We searched for the pressure at which the lattice parameter c of BaZrSe3 (P6_3/mmc) equals 6.44 Å to within 0.01 Å. All runs used PBE as implemented in VASP. Runs can be performed at 0, 1, 2 and 3 GPa, and at no other setting.

We started at 2 GPa and obtained 6.32 Å. So far the result is too low. It is known that pressure usually shortens the lattice parameters. The search therefore moves to 1 GPa. There the value is 6.38 Å. A straight line through the last two runs reaches the target at about 0.0 GPa. The nearest available setting is 0 GPa, which gave 6.44 Å. This lies within the tolerance of the target value. No further runs are needed.